# Target band gap within crystals that contain magnesium

This entry searches 14 crystals that contain magnesium for a band gap of 2.8 eV. A deviation of 0.1 eV is accepted. Each candidate is calculated in turn with revPBE in FLEUR. These calculations start from structures relaxed with PBEsol. Already known for all candidates is the mean atomic mass. It appears in the table.

| candidate | mean atomic mass (u) |
|---|---|
| MgPd (CsCl type) | 65.4 |
| Mg2ZrHfO6 (Fm-3m) | 41.4 |
| MgAl (R-3m) | 25.6 |
| BaYMg4 (P-6m2) | 53.9 |
| MgO (wurtzite) | 20.2 |
| Mg6P3BrCl2 (R32) | 32.5 |
| MgHgS2 (P-4m2) | 72.3 |
| LuYMg (C2) | 96.1 |
| MgGaAgPt (F-43m) | 99.2 |
| MgZnTe2 (P-4m2) | 86.2 |
| Mg3ZnO4 (P4/mmm) | 25.3 |
| Mg3Cd2O5 (I4/mmm) | 37.8 |
| MgZnO2 (R-3m) | 30.4 |
| MgSe (rock salt) | 51.6 |

For crystals that contain magnesium, the mean atomic mass and the band gap tend to move in opposite directions. A higher mean atomic mass usually means a smaller band gap. The search uses this pattern. The calculation for Mg6P3BrCl2 comes first. Its band gap is 1.2 eV. The value is too low. The search moves to a lower mean atomic mass. For MgO, with 20.2 u, the result is 3.6 eV. The linear estimate from the last two results is a mean atomic mass of roughly 24.3 u. Mg3ZnO4, with 25.3 u, is the closest of those left, and its result is 2.7 eV. This result meets the target of 2.8 eV. The search ends with this crystal.